This memo sets out a search among 8 crystals that contain gold for a maximum zone-centre phonon frequency without LO shift of 332.80 cm⁻¹ within 7.00 cm⁻¹, calculating one candidate at a time with PBEsol in CP2K 2026.2. Earlier calculations give the following values of mean nearest-neighbour distance for the candidates.

```json
[
  {"candidate": "AlCd2AuSe4 (I-42m)", "mean nearest-neighbour distance (Å)": 2.506},
  {"candidate": "AgAuPb2 (Heusler)", "mean nearest-neighbour distance (Å)": 3.143},
  {"candidate": "TaAu (P4/mmm)", "mean nearest-neighbour distance (Å)": 2.882},
  {"candidate": "AlAuTe2 (P-3m1)", "mean nearest-neighbour distance (Å)": 2.889},
  {"candidate": "Ni2AuSn (Heusler)", "mean nearest-neighbour distance (Å)": 2.665},
  {"candidate": "Al2Au (antifluorite)", "mean nearest-neighbour distance (Å)": 2.602},
  {"candidate": "Au3Bi (Fm-3m)", "mean nearest-neighbour distance (Å)": 2.970},
  {"candidate": "Au2SnPbTe4 (I-4)", "mean nearest-neighbour distance (Å)": 2.804}
]
```

Earlier results for crystals that contain gold show that those with a larger mean nearest-neighbour distance mostly have a lower maximum zone-centre phonon frequency without LO shift. This guides the choice of candidates. The first candidate is TaAu, with a maximum zone-centre phonon frequency without LO shift of 150.77 cm⁻¹. Next comes AlCd2AuSe4, chosen for its smaller mean nearest-neighbour distance of 2.506 Å because the last result was too low, and it yields 331.83 cm⁻¹. This is the crystal sought, and the search ends after two runs.